**Finding the strain along [0001] under uniaxial stress that gives In2SbP (R3m) a chosen mean nearest-neighbour distance**

Calculations with PBEsol in GPAW 26.7.0 determine the strain along [0001] under uniaxial stress that brings the mean nearest-neighbour distance of In2SbP (R3m) to 2.6084 Å within 0.0009 Å. The available settings are limited to -1.5, -0.75, 0, +0.75 and +1.5 %.

Starting at 0 %, the result is 2.6129 Å.

It is known that stretching a crystal usually moves its atoms apart. With the value too high, this favours -0.75 %, which gives 2.6086 Å.

That matches 2.6084 Å within tolerance, and the search stops here, after two runs.